Problem: which of 13 films that contain germanium has an ionisation energy of 6.368 eV, within 0.080 eV? The ionisation energy is calculated with LDA in SIESTA 5.4.2, one candidate at a time.

Known mean nearest-neighbour distances of the candidates, from earlier calculations, are listed below.

<table>
<tr><th>candidate</th><th>crystal structure</th><th>film</th><th>mean nearest-neighbour distance (Å)</th></tr>
<tr><td>Ge2TeS(11-20)</td><td>R3m</td><td>4.0 Å</td><td>2.54</td></tr>
<tr><td>Ge5Se4O6(0001)</td><td>–</td><td>10 Å, Se at the surface</td><td>1.95</td></tr>
<tr><td>GeSnTeSe(11-20)</td><td>R3m</td><td>6.3 Å</td><td>2.66</td></tr>
<tr><td>CdGe2Te3(11-20)</td><td>–</td><td>13 Å, Cd at the surface</td><td>2.78</td></tr>
<tr><td>Ge2PbTe3(11-20)</td><td>–</td><td>13 Å, Pb at the surface</td><td>2.89</td></tr>
<tr><td>GeSn2C(11-20)</td><td>P3m1</td><td>7.9 Å</td><td>2.27</td></tr>
<tr><td>GeTe(11-20)</td><td>R3m</td><td>16.9 Å</td><td>2.80</td></tr>
<tr><td>Ge2SnTe3(11-20)</td><td>–</td><td>13 Å, Sn at the surface</td><td>2.87</td></tr>
<tr><td>GeSnSe2(110)</td><td>Cmc2_1</td><td>12.5 Å</td><td>2.64</td></tr>
<tr><td>VGe2Sb(11-20)</td><td>R3m</td><td>3.6 Å</td><td>2.41</td></tr>
<tr><td>MgGeO3(001)</td><td>Pnma</td><td>5.0 Å</td><td>1.87</td></tr>
<tr><td>GeO2(0001)</td><td>P3_121</td><td>7.5 Å</td><td>1.77</td></tr>
<tr><td>BeGeAs2(11-20)</td><td>R3m</td><td>3.8 Å</td><td>2.24</td></tr>
</table>

Since earlier results for films that contain germanium mostly pair a larger mean nearest-neighbour distance with a lower ionisation energy, this trend directs the search.

Starting with Ge5Se4O6(0001), the result is 5.594 eV. The result lies below the target, so GeO2(0001), whose mean nearest-neighbour distance is smaller at 1.77 Å, is tried. It gives 8.354 eV. Next comes MgGeO3(001), whose mean nearest-neighbour distance of 1.87 Å is nearest to 1.90 Å, where a straight line through the last two results reaches the target. It gives 6.370 eV. This is the crystal that was looked for, so the search ends here.